# The strain along [110] under uniaxial stress that brings Nb3Rh (Pm-3n) to a chosen density

At what strain along [110] under uniaxial stress does the density of Nb3Rh (Pm-3n) reach 9.519 g/cm³, within 0.009 g/cm³? Calculations with PET-OMAD-S in UPET answer the question. The calculations could be run only at -1.5, 0, +1.5 and +3 %.

At +3 %, the first calculation yields 9.404 g/cm³. The result is too low. Basic physics says that stretching a crystal usually lowers its density. This makes 0 % the sensible next setting. It returns 9.498 g/cm³. The last step went the right way, but not far enough. The next run goes further, to -1.5 %, and gives 9.543 g/cm³. The search ends without a match. Settings -1.5 % and 0 % are neighbours, and the target of 9.519 g/cm³ lies between their results. Neither result is within the tolerance, though. The closer of the two is 0 %, at 9.498 g/cm³. A straight line between them would reach the target at about -0.7 %.